Biaxial strain in the (100) plane and the band gap of Zr2HfTiO8 (Pm)

At which biaxial strain in the (100) plane does the band gap of Zr2HfTiO8 (Pm) reach 3.115 eV, within 0.007 eV? PBEsol calculations in GPAW answer this. Calculations are available only at -2.25, -1.5, -0.75 and 0 %.

First run: −2.25 %, giving 3.167 eV.

A value above the target at the end of the range leaves only one direction open. The run with −1.5 % comes next and gives 3.135 eV.

Drawing a straight line through the last two runs puts the target near −1.03 %. The closest available setting is −0.75 %, which gives 3.102 eV.

Settings −1.5 % and −0.75 % are adjacent and their results enclose the target of 3.115 eV. Neither lies within the tolerance, so the search ends without a match. The nearest result is 3.102 eV, from −0.75 %. Interpolating linearly gives about −1.05 %.